This search sought the share of Nb replaced by V giving YNb6Sn6 (P6/mmm) a density of states near the Fermi level of 0.60 states/eV per atom, within 0.01 states/eV per atom. All runs used PBEsol with SIESTA. Runs were possible only at 0, 16.7, 66.7, 83.3 and 100 %.

The search started at 83.3 %, which gave 0.63 states/eV per atom. Since the result was too high and the direction was not yet known, a run at 16.7 % was added. It returned 0.47 states/eV per atom. A straight line through the last two runs reached the target at about 71 %. The nearest available setting, 66.7 %, gave 0.60 states/eV per atom. That met the target of 0.60 states/eV per atom within the tolerance, which closed the search.